Calculations with PET-OMat-S in UPET 0.3.1 are used to answer one question: at which strain along [001] under uniaxial stress does YScTaNbO8 (P2) reach a mean nearest-neighbour distance of 1.980 Å, within 0.001 Å? The choice is restricted. Runs are possible at -3.6, -2.4, -1.2 and 0 %, and not at values in between.

We start at -2.4 %. The result is 1.973 Å. Here the result is too low. Since stretching a crystal usually moves its atoms apart, we can tell where to look rather than guess. The next run uses -1.2 %, and it yields 1.976 Å. A linear estimate from the last two runs puts the target at about +0.4 %. The closest setting we can use is 0 %, and it gives 1.980 Å. The result lies within the tolerance, so no further runs are needed.